To find which of 13 crystals that contain tungsten reaches a volume per atom of 15.5 Å³, to within 0.2 Å³, the candidates go through PBEsol calculations in Quantum ESPRESSO 7.5 one at a time. What is known in advance is the mean atomic mass of each candidate, given in the following table.

```json
[
  {"candidate": "WMoP3N (Cm)", "mean atomic mass (u)": 64.45},
  {"candidate": "W4Mo3 (Fmm2)", "mean atomic mass (u)": 146.17},
  {"candidate": "TiNi4W (C2/m)", "mean atomic mass (u)": 77.75},
  {"candidate": "MgWO4 (P2/c)", "mean atomic mass (u)": 45.36},
  {"candidate": "HfWSn2O8 (Pmmm)", "mean atomic mass (u)": 60.65},
  {"candidate": "AlWAsC (P3m1)", "mean atomic mass (u)": 74.44},
  {"candidate": "WTeO6 (P2_1)", "mean atomic mass (u)": 50.93},
  {"candidate": "WMoSi4 (P2)", "mean atomic mass (u)": 65.36},
  {"candidate": "HfTi2WO8 (P2)", "mean atomic mass (u)": 48.84},
  {"candidate": "WTeS (F-43m)", "mean atomic mass (u)": 114.50},
  {"candidate": "TaW (CsCl type)", "mean atomic mass (u)": 182.39},
  {"candidate": "W3PN2 (R32)", "mean atomic mass (u)": 101.75},
  {"candidate": "CoCuW2 (P4/mmm)", "mean atomic mass (u)": 122.54}
]
```

Earlier results for crystals that contain tungsten show that those with a higher mean atomic mass mostly have a larger volume per atom. This guides the choice of the next candidate.

The search starts with TaW, whose volume per atom turns out to be 16.5 Å³.

Since the result is too high, the search turns to W4Mo3, whose mean atomic mass is lower at 146.17 u. Its result is 15.5 Å³.

This crystal meets the target, and the search stops here.